The search is among 11 crystals of two elements. The target is a minimum direct gap of 3.765 eV, within 0.200 eV. Calculations are made singly, with LDA in ABINIT. Relaxation of the structures was done beforehand, with r2SCAN. The table below gives the known mean atomic mass of every candidate.

| candidate | structure | mean atomic mass (u) |
|---|---|---|
| ZrO2 | fluorite | 41.07 |
| PbTe | rock salt | 167.40 |
| SiC | zinc blende | 20.05 |
| CuCl | wurtzite | 49.50 |
| YN | P6_3/mmc | 51.46 |
| GaN | NiAs type | 41.87 |
| SiGe | Pmm2 | 50.36 |
| SbF3 | Fm-3m | 44.69 |
| SiO2 | P3_121 | 20.03 |
| SnC | zinc blende | 65.36 |
| GeTe | R3m | 100.11 |

Earlier results are available for crystals of two elements. They show that those with a higher mean atomic mass mostly have a smaller minimum direct gap, and the candidates are chosen accordingly. The first choice is SiO2, with a result of 6.039 eV. This is too high. So a crystal with a higher mean atomic mass is taken next: SnC, with 65.36 u. It gives 0.817 eV. From a straight line through the last two results, about 39.77 u is expected for the mean atomic mass. ZrO2 is nearest among those left, with 41.07 u. It gives 3.663 eV. With this crystal, the search is complete after three runs.